Choosing among crystals of space group C2/m by their formation energies

The task is to find, among 12 crystals of space group C2/m, one whose formation energy is -0.28 eV/atom to within 0.07 eV/atom. Each candidate is calculated separately with LDA in VASP 6.6.1.

The table below lists the mean nearest-neighbour distance of every candidate, taken from earlier calculations.

```json
[
  {"candidate": "TaW5N6", "mean nearest-neighbour distance (Å)": 2.165},
  {"candidate": "TaNbV2Se8", "mean nearest-neighbour distance (Å)": 2.449},
  {"candidate": "Li3Hg2SbO6", "mean nearest-neighbour distance (Å)": 2.076},
  {"candidate": "La2AlGaS6", "mean nearest-neighbour distance (Å)": 2.465},
  {"candidate": "Al5Ga2", "mean nearest-neighbour distance (Å)": 2.777},
  {"candidate": "WMo3N2", "mean nearest-neighbour distance (Å)": 2.088},
  {"candidate": "AlCu", "mean nearest-neighbour distance (Å)": 2.423},
  {"candidate": "Co3Pd4", "mean nearest-neighbour distance (Å)": 2.498},
  {"candidate": "Al5Tl2", "mean nearest-neighbour distance (Å)": 2.783},
  {"candidate": "RbLuCd6", "mean nearest-neighbour distance (Å)": 2.904},
  {"candidate": "Al5In2", "mean nearest-neighbour distance (Å)": 2.784},
  {"candidate": "Ba2YTaO6", "mean nearest-neighbour distance (Å)": 2.147}
]
```

In crystals of space group C2/m, as earlier results show, the formation energy is mostly higher where the mean nearest-neighbour distance is larger. This points to which candidate to take.

For the first candidate, RbLuCd6, the calculation gives 0.04 eV/atom. The result is above the target. We therefore turn to a crystal with a smaller mean nearest-neighbour distance, namely Al5In2 (2.784 Å), and obtain 0.08 eV/atom. The result for Al5In2 moved away from the target, against the rule of thumb, so the mean nearest-neighbour distance is not all that counts. The search continues. To bring the value down, we pick a crystal whose mean nearest-neighbour distance is smaller: Al5Ga2, at 2.777 Å. The result is 0.01 eV/atom. The value exceeds the target, which points to a crystal with a smaller mean nearest-neighbour distance. Co3Pd4 has 2.498 Å, and its calculation gives 0.08 eV/atom. The rule of thumb fails for Co3Pd4, whose result moved away from the target. So the mean nearest-neighbour distance is not the whole story. We continue the search. Since the value is too high, we choose AlCu, whose mean nearest-neighbour distance is smaller, at 2.423 Å. Its result is -0.25 eV/atom. No further crystals need to be checked, since this one is within the tolerance of the target.